r2SCAN calculations in VASP 6.6.1 are used to find the biaxial strain in the (11-20) plane at which the density of GaMo2C (P6_3/mmc) equals 8.764 g/cm³ to within 0.010 g/cm³. Runs are available at -3.6, -2.4, -1.2 and 0 % and at no other settings.

We begin at 0 % and obtain 8.556 g/cm³. The value obtained so far is too low. Since stretching a crystal usually lowers its density, the next run uses -1.2 %, which gives 8.664 g/cm³. Fitting a straight line through the last two runs, we expect the target near -2.3 %. The closest setting available is -2.4 %, and there the result is 8.763 g/cm³. The result is close enough to the target of 8.764 g/cm³, and no further runs are needed.